To find a crystal with a formation energy of −0.5619 eV/atom (within 0.0600 eV/atom) among 12 crystals of space group R-3m, I ran SCAN calculations in VASP, one candidate after another. The mean atomic mass of each candidate, which was already available, is shown in the table that follows.

```
candidate,mean atomic mass (u)
Sc3GaN4,33
Hf2Al3Ir,105
GaAl3N4,26
TiAl,37
W4Mo,166
ScInN2,47
Pb2TeS,144
ScAlN2,25
YAlN2,36
ScGaN2,36
Mg6SbAs3,49
NaYF4,31
```

I chose candidates with one trend in mind: in earlier results for crystals of space group R-3m, those with a higher mean atomic mass tend to have a higher formation energy.

The search began with Sc3GaN4, giving −1.6916 eV/atom. That is too low, so the next candidate had a higher mean atomic mass: Hf2Al3Ir, at 105 u. It gave −0.8208 eV/atom. The value falls short, which calls for a higher mean atomic mass. Pb2TeS, with 144 u, gave −0.4971 eV/atom. I've come to the end of the search without finding a match. Going by the results so far and the rule we've been searching by, the crystal we want should have a mean atomic mass between 105 u and 144 u, but none of the candidates I haven't yet tried falls in that range. Over three runs in all, the nearest I got was Pb2TeS, at −0.4971 eV/atom.